## Electronic permittivity of LaBr3 (P6_3/m) as a function of biaxial strain in the (0001) plane

Calculations with PBEsol in VASP are used to find the biaxial strain in the (0001) plane that gives LaBr3 (P6_3/m) an electronic permittivity of 4.753, with a tolerance of 0.010. Runs are available at -2.4, -1.2, 0, +1.2 and +2.4 % and at no intermediate or further settings.

The first run, at 0 %, gives 4.640. The result is too low. A second run at -2.4 % is needed to see the direction of the change and gives 4.748. This is within the tolerance, so the search ends after two runs.